At what strain along the line at right angles to a shortest lattice vector under uniaxial stress does the mean nearest-neighbour distance of W2Se3S (single layer) reach 2.4752 Å, to within 0.0003 Å? We answer this with calculations using r2SCAN in VASP. In this exercise the calculations can be carried out only at the settings -0.8, 0, +0.8 and +1.6 %, so the answer must be chosen from among these values.

The first run, at 0 %, gives 2.4717 Å. At this stage the value is too low. It is known that stretching a crystal usually moves its atoms apart, and so the setting +1.6 % should bring the value closer to the target. The run gives 2.4758 Å. With the target bracketed by the runs at 0 % and +1.6 %, we take +0.8 % as the next setting and find 2.4744 Å. The settings +0.8 % and +1.6 % are neighbours among those available, and the target of 2.4752 Å lies between their results, yet neither result falls within the tolerance. The closer of the two is +1.6 %, with 2.4758 Å. A straight line drawn between the two results would reach the target at about +1.26 %.